# Finding the biaxial strain in the (0001) plane that gives Si3GeSn (R3m) the wanted mean nearest-neighbour distance

The task is to find out at which biaxial strain in the (0001) plane the mean nearest-neighbour distance of Si3GeSn (R3m) equals 2.4296 Å, within 0.0010 Å, using calculations with PBE in CP2K 2026.2. For this question, the runs are limited to -1, 0, +1 and +2 %. Other settings cannot be computed here.

Our first run is at +2 %. It gives 2.4525 Å.

So far the value is too high. Here some physics helps: stretching a crystal usually moves its atoms apart. Following that, we try +1 % and get 2.4448 Å.

If we draw a straight line through the last two results, it hits the target at about -1.0 %. We run the nearest available setting, -1 %, and get 2.4298 Å.

Good, that lies within the tolerance of the target value. The search ends here.